For Mn2AlAu (Pmmm), the biaxial strain in the (001) plane is adjusted until the calculated in-plane stress lies within 0.30 GPa of 2.81 GPa. All runs use PBEsol in VASP. The set of permitted settings is restricted to -1.5, -0.75, +0.75 and +1.5 %.

Starting at -1.5 %, the result is -3.21 GPa. Present result: too low. Relevant relation: more stretching needs more tensile stress. Next setting: -0.75 %. Result at -0.75 %: -1.60 GPa.

A straight line through the two most recent runs puts the target at roughly +1.30 %. The next run uses +1.5 %, the closest possible setting, and yields 2.93 GPa. This meets the target: at +1.5 % the value is 2.93 GPa.

The table gives every run in order of execution.

```
strain (%)  in-plane stress (GPa)
-1.5                        -3.21
-0.75                       -1.60
1.5                          2.93
```